# Screening crystals that contain molybdenum for a given formation energy

Which of 13 crystals that contain molybdenum has a formation energy of -1.09 eV/atom, within 0.05 eV/atom? The formation energy is calculated with r2SCAN+D3(BJ) in VASP 6.6.1, one candidate at a time. The known mean atomic masses of the candidates are listed below.

```
candidate     structure  mean atomic mass (u)
WMo3Se2S6            Cm                  68.5
MoO2              Fd-3m                  42.6
W3MoTe2Se3S3         Pm                 103.0
MoPI             P6_3mc                  84.6
Mo4Te6SeS            Pm                 105.0
MoSnSeS3           P3m1                  65.0
TaMoTe2S2         P-6m2                  99.4
ZrMo3S8            Imm2                  53.0
W3MoSeS7           P3m1                  79.2
HfMoS4            P-6m2                  67.1
ReMoTe4              Cm                 132.1
WMoSeS3              Pm                  75.8
W2MoSnS8           P3m1                  69.9
```

Within crystals that contain molybdenum, mean atomic mass and formation energy mostly rise together in earlier results, with a higher mean atomic mass giving a higher formation energy. This guides which candidate comes next.

1. The search starts with W3MoTe2Se3S3, which gives -0.61 eV/atom.
2. Too high, so the search moves to a lower mean atomic mass. WMoSeS3, at 75.8 u, gives -0.94 eV/atom.
3. The last two results, joined by a straight line, suggest a mean atomic mass of about 63.4 u. Among the remaining crystals, MoSnSeS3 at 65.0 u is closest. It gives -0.51 eV/atom.
4. MoSnSeS3 goes the wrong way, which shows that mean atomic mass is not all that matters. The search continues from here. Since the value is too high, MoO2 follows, with its lower mean atomic mass of 42.6 u. The result is -1.69 eV/atom.
5. A straight line through the last two results puts the target at a mean atomic mass of about 54.0 u. Of those left, ZrMo3S8 comes nearest (53.0 u), and it gives -1.11 eV/atom.

Its result matches the target of -1.09 eV/atom within the tolerance, and the search stops after five runs.